The aim is to find, among 14 crystals of space group P2_1/m, one with a density of 3.9 g/cm³, within 0.4 g/cm³. Candidates are calculated one by one with PBE in the unnamed code. The table lists the known mean atomic mass of each candidate.

```
candidate  mean atomic mass (u)
Bi                          209
Si2Ge                        43
HfO2                         70
RbBr                         83
SbP                          76
Zn                           65
C                            12
Ge2Sb2Se                     94
Mg                           24
H                             1
AlRu4                        86
AgCl                         72
Sr                           88
Na                           23
```

Earlier results for crystals of space group P2_1/m show that a higher mean atomic mass mostly goes with a higher density. This guides the choice.

1. The first candidate is AlRu4, with a density of 10.3 g/cm³.
2. Since the result lies above the target, H comes next, with a lower mean atomic mass of 1 u. Its value is 0.5 g/cm³.
3. The last two results, joined by a straight line, place the target at a mean atomic mass of about 30 u. Mg, at 24 u, is nearest and gives 1.7 g/cm³.
4. Drawing a straight line through the two latest points gives a mean atomic mass near 66 u, so Zn (65 u) is next. It gives 7.1 g/cm³.
5. A linear estimate gives a mean atomic mass of about 41 u for the target. Among those left, Si2Ge with 43 u is closest, and its value is 4.1 g/cm³.

The search ends here. This crystal meets the target of 3.9 g/cm³.